We seek, among 14 crystals of space group P-6m2, one whose density is 3.61 g/cm³ within 0.40 g/cm³, calculating the density of one candidate at a time with r2SCAN in VASP.

The mean atomic mass of each candidate is already known:

| candidate | mean atomic mass (u) |
|---|---|
| Y4P2O3 | 52 |
| Ag2AuSn | 133 |
| KCdHCO3 | 30 |
| Co3Cu | 60 |
| BaAlGa | 78 |
| W5Mo2N7 | 86 |
| Co6WMo | 79 |
| LuSc2AlO6 | 39 |
| VWC2 | 65 |
| KSr2AsCl2 | 60 |
| SrTaSe2 | 107 |
| PtRu9 | 110 |
| InAu9Sn2 | 177 |
| LaAlO3 | 43 |

For crystals of space group P-6m2, earlier results indicate that mean atomic mass and density mostly rise together: a higher mean atomic mass usually means a higher density. The next candidate is picked on this basis. First candidate: LuSc2AlO6, with a density of 5.35 g/cm³. The result exceeds the target. Next: KCdHCO3, whose mean atomic mass is lower (30 u). Result: 3.77 g/cm³. This crystal is the one sought, and the search ends.